### A search over crystals of space group P2/m for a given formation energy

Among 9 crystals of space group P2/m, I looked for one with a formation energy of -2.0442 eV/atom to within 0.0800 eV/atom. The calculations were done with MACE-MPA-0 in MACE 0.3.16, one candidate at a time.

From earlier calculations, the mean nearest-neighbour distance of each candidate is already known. Here they are:

\begin{tabular}{lr}
\hline
candidate & mean nearest-neighbour distance (Å) \\
\hline
Co2PdRuSi8 & 2.331 \\
MnFeNi3Pd3 & 2.600 \\
Ti3Ta2Ru5 & 2.674 \\
HfZn4SnO8 & 1.984 \\
ZrHfTi2N4 & 2.165 \\
Co3PdTe4 & 2.630 \\
LiLaZrTiO6 & 2.097 \\
FeNi2Pt & 2.511 \\
SiGe2SnO8 & 1.885 \\
\hline
\end{tabular}

For crystals of space group P2/m, earlier results suggest that the mean nearest-neighbour distance and the formation energy mostly rise together: a larger mean nearest-neighbour distance tends to mean a higher formation energy. I chose the candidates with this in mind. First came Ti3Ta2Ru5. Its formation energy came out at -0.5998 eV/atom. Too high, so the search moved to a smaller mean nearest-neighbour distance. The next candidate, Co2PdRuSi8 with 2.331 Å, gave -0.3683 eV/atom. Against the rule of thumb, Co2PdRuSi8 took the result further from the target. So the mean nearest-neighbour distance is only part of the picture, and the search continues. Since the result is above the target, I moved to a smaller mean nearest-neighbour distance and took SiGe2SnO8 (1.885 Å), which gave -1.9749 eV/atom. Since that is close enough to -2.0442 eV/atom, this crystal is the one the search was meant to find, and the search ends after three runs.